### Finding the biaxial strain in the (0001) plane that gives InGaZnO4 (R3m) a target mean nearest-neighbour distance

We look for the biaxial strain in the (0001) plane at which InGaZnO4 (R3m) has a mean nearest-neighbour distance of 1.9742 Å, within 0.0010 Å, and run PBEsol calculations in Quantum ESPRESSO 7.5 to find it. The data set contains runs at -3, -2, -1 and 0 % only.

Starting at -1 %, the calculation gives 1.9781 Å. Because the value is too high and stretching a crystal usually moves its atoms apart, the search chooses -3 % next. That run returns 1.9640 Å. A linear estimate from the last two runs puts the target near -1.6 %. We run at -2 %, the closest setting available, and obtain 1.9713 Å. Between -2 % and -1 % the result passes the target of 1.9742 Å, but both values stay outside the tolerance and no further setting is available. The best result is 1.9713 Å, at -2 %. A straight line through the two results reaches the target at about -1.6 %.